## Finding the pressure that gives TaB2 (P6/mmm) the wanted lattice parameter a

The aim here is to find the pressure at which the lattice parameter a of TaB2 (P6/mmm) reaches 3.080 Å, within 0.001 Å. The calculations use PBE in CP2K. Only the settings 0, 3, 6 and 9 GPa were available for the calculations.

We start at 0 GPa, which gives 3.089 Å. The value so far is too high. Since pressure usually shortens the lattice parameters, the next setting should lie on the side that corrects this, so we try 3 GPa, which gives 3.080 Å. The result is within the tolerance, so the search is complete after two runs in total.